Tuning the minimum direct gap of MoSeS (P3m1) by biaxial strain in the (0001) plane

Goal: find the biaxial strain in the (0001) plane that brings the minimum direct gap of MoSeS (P3m1) to 0.837 eV within 0.010 eV, using LDA calculations in SIESTA 5.4.2. Before these calculations, all structures had been relaxed with PBE+D3(BJ). I can run the calculation at -0.75, 0, +0.75 and +1.5 % and at no other setting.

My first setting was 0 %, which gives 1.007 eV.

Too high. A single run gives no direction, so I added a run at +0.75 % and got 0.917 eV.

From the last two runs, a linear estimate points to about +1.42 %, so I chose +1.5 % as the nearest available setting. It gives 0.833 eV.

This is close enough to the target of 0.837 eV, and the search ends after three runs.

For reference, I have collected all runs in the table that follows, in the order in which they were made.

| strain (%) | minimum direct gap (eV) |
|---|---|
| 0 | 1.007 |
| 0.75 | 0.917 |
| 1.5 | 0.833 |